Here the question is which crystal among 10 crystals of four elements reaches a band gap of 1.9 eV, within 0.1 eV. We calculate the band gap candidate by candidate with TPSS in VASP. The structures entering these calculations come from an earlier relaxation with HSE06. The following table shows the known mean atomic mass of all candidates.

```
candidate	structure	mean atomic mass (u)
AlGaCu2O4	P2/m	35.97
MgSiSbAs	P-4	62.27
AlGaCu2O4	P2/c	35.97
Mg2AlAgS4	I-4	38.96
Mg2AlAgS4	Aem2	38.96
CuCSN	R3m	30.41
Ba2HfTiO6	P4/mmm	59.70
ZnCdSi2As4	I-4	66.71
MgSiSbAs	I2_12_12_1	62.27
BaSrPb2O6	Imm2	73.53
```

The choice of candidates is guided by earlier results for crystals of four elements, in which a higher mean atomic mass mostly comes with a smaller band gap.

1. The first candidate is ZnCdSi2As4, and the calculation gives 1.0 eV.
2. Since we are below the target, the next candidate should have a lower mean atomic mass. We choose Mg2AlAgS4 (I-4), whose mean atomic mass is 38.96 u, and get 2.5 eV.
3. Too high. A crystal with a higher mean atomic mass should bring us closer, so we try Ba2HfTiO6 with 59.70 u, which gives 1.9 eV.

With this result the search is over, because this crystal is the one being sought.